# Thickness of a film with (100) faces required for a specified mean nearest-neighbour distance in Na3Ag2Cl5 (C2/m)

For Na3Ag2Cl5 (C2/m), the thickness of a film with (100) faces is varied until the mean nearest-neighbour distance equals 2.71 Å within 0.01 Å. Each run is a PBE calculation in GPAW 26.7.0. The set of permitted settings is 5.7, 11.5, 17.2 and 22.9 Å. Runs outside this set are not possible.

At 11.5 Å, the first result is 2.64 Å. Too low. To establish the direction, the next run is at 5.7 Å, which gives 2.52 Å. The step increased the deviation. Going the other way, to 17.2 Å, gives 2.69 Å. Correct direction, insufficient step. Next: 22.9 Å. Result: 2.71 Å. This is within tolerance of the target, and the search ends.

For reference, the runs described above are tabulated here in chronological order.

```json
[
  {"thickness (Å)": 11.5, "mean nearest-neighbour distance (Å)": 2.64},
  {"thickness (Å)": 5.7, "mean nearest-neighbour distance (Å)": 2.52},
  {"thickness (Å)": 17.2, "mean nearest-neighbour distance (Å)": 2.69},
  {"thickness (Å)": 22.9, "mean nearest-neighbour distance (Å)": 2.71}
]
```